A target minimum direct gap among crystals of four elements

For 13 crystals of four elements, the question is which one has a minimum direct gap of 3.09 eV, give or take 0.10 eV. The minimum direct gap of each candidate is calculated in turn with r2SCAN in VASP. Listed below is the volume per atom of the candidates, as found in earlier calculations.

| candidate | volume per atom (Å³) |
|---|---|
| Mg2HgTe2S (P3m1) | 30.519 |
| ZnCdHgS3 (Cm) | 23.505 |
| BaCaHf2O6 (I4mm) | 14.098 |
| Mg3Pb5SeS7 (R3m) | 23.490 |
| KLaZr2O6 (I-42m) | 13.894 |
| Zn3Cd2Se2S3 (R3m) | 23.121 |
| SnBiPS6 (R3) | 22.554 |
| AgSiBO4 (I-4) | 11.232 |
| HfZn4SiO8 (I-4) | 12.427 |
| Mg3CdTe2S2 (Cmm2) | 28.229 |
| MgBeCd2Te4 (P3m1) | 31.724 |
| MgSiAsP (I2_12_12_1) | 22.017 |
| CuAgSb2O4 (Pmn2_1) | 14.699 |

Among crystals of four elements, a larger volume per atom has mostly gone with a smaller minimum direct gap in earlier results, and the search uses this as a guide. A first calculation for MgBeCd2Te4 yields a minimum direct gap of 1.74 eV. That is too low, so a crystal with a smaller volume per atom comes next: ZnCdHgS3, with 23.505 Å³. It gives 1.09 eV. The result for ZnCdHgS3 moved away from the target, against the rule of thumb, so volume per atom is not all that counts. The search goes on. Since the value is below the target, a candidate with a smaller volume per atom is chosen: HfZn4SiO8, at 12.427 Å³. Its result is 3.10 eV. With this result, the search has found its crystal.